Setting the volume per atom of BaSc2TiO6 (R32) by means of the pressure

This section determines the pressure at which BaSc2TiO6 (R32) has a volume per atom of 12.96 Å³, to within 0.04 Å³, using rigid-ion Morse calculations in LAMMPS. I could run the calculations only at the following settings: 0, 2.5, 5 and 10 GPa.

At 5 GPa, the first calculation yielded 12.74 Å³.

The last result was too low, and because pressure lowers the volume per atom, the following run used 2.5 GPa. It returned 12.97 Å³. With this value inside the tolerance, I ended the search, having made two runs.